Searching crystals of four elements for a target density

Which of these 12 crystals of four elements has a density of 4.40 g/cm³, give or take 0.20 g/cm³? We go through them one by one, computing the density with r2SCAN in VASP. We already know the mean atomic mass of all the candidates:

| candidate | structure | mean atomic mass (u) |
|---|---|---|
| ZrSi2Ge2C | Imm2 | 50.78 |
| K2CaSiO4 | I-42m | 26.29 |
| Ti2CrSiC4 | P3m1 | 27.98 |
| AlGa3As3P | Amm2 | 61.49 |
| Zr2HfMoN4 | C2/m | 64.11 |
| TiTaAlRu | P4mm | 89.22 |
| MgCd4HgSe6 | Cm | 95.70 |
| Ba2TaSbO6 | Fm-3m | 67.34 |
| Hf3Ti2MoN6 | C2/m | 67.60 |
| LaScNb2O8 | I-4 | 41.47 |
| BaSrCl2F2 | Imma | 55.64 |
| Al2InAsN2 | P3m1 | 45.29 |

So, going by earlier results for crystals of four elements, a higher mean atomic mass mostly means a higher density, and that is how the candidate is chosen. The first calculation is for MgCd4HgSe6, and the result is 5.56 g/cm³. The result is too high, so a crystal with a lower mean atomic mass comes next: TiTaAlRu, with a mean atomic mass of 89.22 u. It gives 9.31 g/cm³. For TiTaAlRu the rule of thumb fails, and the result drifts away from the target. So the mean atomic mass isn't everything, and we carry on. We're above the target, so we pick ZrSi2Ge2C, whose mean atomic mass of 50.78 u is lower. That gives 4.36 g/cm³. That matches the target of 4.40 g/cm³, so this is the crystal the search was after.